## Which share of Mg replaced by Ag gives Mg (hcp) the distance to the site's neighbours we want

Take Mg (hcp). Which share of Mg replaced by Ag gives it a distance to the site's neighbours of 3.0818 Å, to within 0.0020 Å? We'll find out by running PBEsol in VASP. We can't pick any setting we like. We can run at 0, 2.78, 4.17 and 6.25 %, and only there.

Let's begin at 0 %. We get 3.1686 Å. Too high at the extreme setting. So we can drop that end and look only the other way. 4.17 % is next. The result is 3.0859 Å.

The value moved toward the target but stopped short. So we try 6.25 %, further along. It gives 3.0781 Å. Look at 4.17 % and 6.25 %. They are next to each other, and 3.0818 Å lies between their results. But neither is within the tolerance. 6.25 % is closer, with 3.0781 Å. If we join the two results with a straight line, we reach 3.0818 Å at roughly 5.3 %.